The aim of this search is to identify, among 16 crystals that contain sulfur, one whose mean nearest-neighbour distance equals 2.953 Å to within 0.040 Å. Each candidate was calculated individually with VASP 6.6.1 at the PBE level.

The mean atomic mass of each candidate is already known and is listed below.

```
candidate	mean atomic mass (u)
Cd4SeS3 (Cm)	78
Mg2TeS (P4/mmm)	52
Pb5Se2S3 (Imm2)	129
NaNiCuS2 (P3m1)	42
Ba2ZrVS6 (P-3m1)	61
Cu3CS (Amm2)	47
Al2CS (P3m1)	25
La4MgS6O (P6_3mc)	66
Zn2SO (P-4m2)	45
Y2PTe2S (P-3m1)	83
Pb5Te2S3 (I-4m2)	139
K4NbVAg2S8 (F222)	48
ZnHg5Se5S (Pm)	125
BeSO4 (F-43m)	18
MgZn2HgS4 (P3m1)	60
Zn2Hg2SnS5 (Imm2)	81
```

Earlier results for crystals that contain sulfur show that those with a higher mean atomic mass mostly have a larger mean nearest-neighbour distance, and this trend was used to guide the choice of candidates.

We began with Al2CS, obtaining a mean nearest-neighbour distance of 2.044 Å. Being below the target, this result points to a higher mean atomic mass. ZnHg5Se5S, with 125 u, was therefore calculated next and gives 2.613 Å. The result is under the target, so we moved to Pb5Te2S3, a crystal with a higher mean atomic mass (139 u). Its value is 2.964 Å. This crystal meets the requirement, and no further candidates were examined.